This entry records a search among 13 crystals that contain rhodium for one with a mean nearest-neighbour distance of 1.983 Å, within 0.020 Å. Candidates are calculated one after another with PET-OMAD-S, using UPET 0.3.1. Known values of mean atomic mass for the candidates are as follows.

```
candidate    structure  mean atomic mass (u)
CaRh2Si2        I4/mmm                 60.41
LaRh2As2        P4/nmm                 98.91
HfGaRh           P-62m                117.04
CaRh2Ge2        I4/mmm                 78.23
MgRh         CsCl type                 63.61
TiRh         CsCl type                 75.39
PdRhO2            R-3m                 60.33
Ga3Rh       Cu3Au type                 78.02
NbCo2Rh         P4/mmm                 78.42
RhPbBi            Ima2                173.03
YRh2       cubic Laves                 98.24
Pt3Rh5          I4/mmm                137.47
In3Rh       Cu3Au type                111.84
```

Among crystals that contain rhodium, a higher mean atomic mass has mostly gone with a larger mean nearest-neighbour distance in earlier results. The search uses this to pick the next candidate.

1. Starting with NbCo2Rh, the result is 2.598 Å.
2. The value is above the target. The next candidate has a lower mean atomic mass: PdRhO2, at 60.33 u, which gives 1.991 Å.

This is the crystal being sought, so the search ends here.